Among 12 crystals that contain lead, a crystal is sought whose elastic constant C12 equals 34.47 GPa, within 5.00 GPa. Each candidate is calculated in turn with r2SCAN+rVV10 in the unnamed plane-wave code.

The following table lists the volume per atom of each candidate, known from earlier calculations.

```
candidate         structure  volume per atom (Å³)
HfTiPb2O6              P4mm                13.374
PbSb2O6                  R3                14.422
HfAl2PbO6            P4/mmm                10.053
PbTiO3     cubic perovskite                12.084
PbI2                   P3m1                42.397
CdPbI4                 R-3m                38.856
Ba2TiPbO6             Fm-3m                13.991
Pb3I5Br                P3m1                41.288
Ba2TiPbO6              P4mm                14.251
CaPb3I8               P-3m1                41.922
MgPbO3                  R3c                11.934
SiPbS4                P-4m2                23.827
```

Guided by earlier results for crystals that contain lead, in which a larger volume per atom mostly came with a lower elastic constant C12, the search picks its candidates accordingly.

Calculation begins with CaPb3I8, which gives 9.18 GPa.

Since the result falls short of the target, the next candidate is CdPbI4, with a smaller volume per atom of 38.856 Å³. Its result is 14.77 GPa.

Because the last result is too low, SiPbS4 is chosen next for its smaller volume per atom, 23.827 Å³. It yields 0.41 GPa.

The rule of thumb fails for SiPbS4, whose result moved away from the target, indicating that the volume per atom does not account for everything. More candidates follow. Because the last result is too low, PbSb2O6 is chosen next for its smaller volume per atom, 14.422 Å³. It yields 36.80 GPa.

Since its value falls within the tolerance, this crystal is the one sought.